## A search for a target in-plane stress of NiSb (NiAs type) by adjusting the biaxial strain in the (0001) plane

For NiSb (NiAs type), the biaxial strain in the (0001) plane is varied until the in-plane stress reaches −4.9 GPa within 0.4 GPa, with each run calculated by PBEsol in VASP. The choice is limited to -2, -1, +1 and +2 %, because runs were possible only at these settings.

The search begins at +2 %, and the result there is 3.9 GPa. Up to this point the value was too high. It is known that more stretching needs more tensile stress, so the search moved to +1 % and obtained 2.0 GPa.

From a straight line through the last two runs, the target should be reached near −2.6 %. The run at −2 %, the nearest available setting, gives −4.7 GPa. The result lies close enough to −4.9 GPa to count as a match, and the search stopped here.